# Finding a crystal with a given bulk modulus among crystals that contain cadmium

The target is a bulk modulus of 57.1 GPa with a tolerance of 0.9 GPa, among 10 crystals that contain cadmium. Calculations use PET-MAD-S 1.6+D3(BJ) in UPET 0.3.1, one candidate at a time.

The table lists the mean nearest-neighbour distance of each candidate, taken from earlier calculations.

| candidate | structure | mean nearest-neighbour distance (Å) |
|---|---|---|
| ZnCd3TeS3 | R3m | 2.456 |
| Cd2SiGeAs4 | I-4 | 2.436 |
| ZnCdSb3I | Cc | 2.703 |
| Zn2Cd3Te3S2 | R3m | 2.559 |
| Cd6Te4SeS | C222 | 2.700 |
| CdGeAs2 | I-42d | 2.485 |
| TaVCdO6 | P-1 | 1.830 |
| Cd2Hg2SeS3 | Pmm2 | 2.557 |
| Mg2Cd2Te2SeS | Pmm2 | 2.599 |
| Cd2HgTe2Se | Imm2 | 2.745 |

Earlier results for crystals that contain cadmium show that those with a larger mean nearest-neighbour distance mostly have a lower bulk modulus. This guides the choice.

The first calculation, for CdGeAs2, gives a bulk modulus of 63.8 GPa. The value is too high. Moving to a larger mean nearest-neighbour distance, we take Zn2Cd3Te3S2, whose mean nearest-neighbour distance is 2.559 Å, and obtain 49.2 GPa. The last two results, joined by a straight line, point to a mean nearest-neighbour distance of roughly 2.519 Å. Among those left, Cd2Hg2SeS3 is closest at 2.557 Å, and its result is 57.2 GPa. This crystal is the one that was looked for, so the search ends after three runs.